The task: among 10 crystals of space group P-3m1 that contain selenium, find one with a maximum zone-centre phonon frequency without LO shift of 157.4 cm⁻¹, give or take 4.0 cm⁻¹. Each candidate is calculated separately with PBEsol, using VASP.

Here is the volume per atom of each candidate, taken from earlier calculations.

| candidate | volume per atom (Å³) |
|---|---|
| Pb3SeS2 | 26.583 |
| AlInCu2Se4 | 23.837 |
| Cd3Te2Se | 25.449 |
| VCrSe2 | 16.562 |
| Sn2PbSe3 | 26.968 |
| Pb3TeSe2 | 30.002 |
| CdPb2SeS2 | 24.423 |
| Pb3Te2Se | 31.671 |
| SnPb2Se3 | 27.565 |
| Sr2CaSe3 | 28.331 |

This trend holds for crystals of space group P-3m1 that contain selenium in earlier results: a larger volume per atom mostly comes with a lower maximum zone-centre phonon frequency without LO shift. It helps us decide which candidate to try.

Starting with Pb3Te2Se, we get 130.0 cm⁻¹.

Since the result is too low, Pb3TeSe2 comes next. Its volume per atom of 30.002 Å³ is smaller. The calculation gives 142.0 cm⁻¹.

A linear estimate from the last two results suggests a volume per atom of roughly 27.860 Å³. We take SnPb2Se3, whose volume per atom of 27.565 Å³ is nearest, and get 153.8 cm⁻¹.

The result is close enough, so the search can stop here with this crystal.